# The share of Ag replaced by Na at which AlAg2BS4 (I-4) attains a given median optical transition energy

For AlAg2BS4 (I-4), the aim is a median optical transition energy of 6.481 eV, within 0.040 eV, by adjusting the share of Ag replaced by Na. Each run is calculated with r2SCAN in VASP 6.6.1. No settings other than 0, 25, 50, 75 and 100 % were accessible to the calculations.

The initial run at 50 % yields 6.835 eV. Since the value is too high and one run leaves the direction open, the next run is at 25 %, giving 6.662 eV.

The direction was right but the step too small, so 0 % is tried next, giving 6.488 eV. This falls within the tolerance, which concludes the search.